The task is to find, among 11 crystals of four elements, a crystal whose shear modulus is 41.93 GPa within 3.00 GPa. Each candidate is calculated in turn with PET-OMat-S, using UPET 0.3.1. The mean nearest-neighbour distance of every candidate is already known from earlier calculations. The table lists these values.

```
candidate   structure  mean nearest-neighbour distance (Å)
SrZnPdGe2       I-4m2                                2.733
Zr6AlSiC4       P-6m2                                2.404
IrRuSiGe         P2_1                                2.402
Hf3TaSiGe        Ama2                                2.710
Cs3SbAsI9        P3m1                                3.186
TaSi3Ge2C2         Pm                                2.054
BaCaMg4Bi4       P2/m                                3.055
GaInAsP          Pmm2                                2.487
TaNbMoC2          R3m                                2.161
AlInAsP        Pmn2_1                                2.449
YGa9In2N12         P1                                1.986
```

For crystals of four elements, earlier results link mean nearest-neighbour distance and shear modulus: where the mean nearest-neighbour distance is larger, the shear modulus is mostly lower. This trend guides the choice.

Starting with AlInAsP, the shear modulus comes out as 34.97 GPa.

This is too low, so the next candidate has a smaller mean nearest-neighbour distance: IrRuSiGe, at 2.402 Å. It gives 43.71 GPa.

Its value matches the target of 41.93 GPa within the tolerance, so this is the crystal we were looking for.